**Pressure needed for a chosen volume per atom in MgCu2O4 (I4_1/a)**

Question: at which pressure does the volume per atom of MgCu2O4 (I4_1/a) reach 10.02 Å³, within 0.02 Å³? We answer this with SevenNet-l3i5 calculations in SevenNet. The list of possible settings is fixed: 0, 1.5, 3 and 6 GPa. Runs at other settings are not possible.

Starting point: 1.5 GPa. This gives 9.90 Å³.

The last result is too low. The relevant physics is that pressure lowers the volume per atom. 0 GPa lies on the side this suggests. Its result is 10.01 Å³. That is within the tolerance of the target. The search ends here.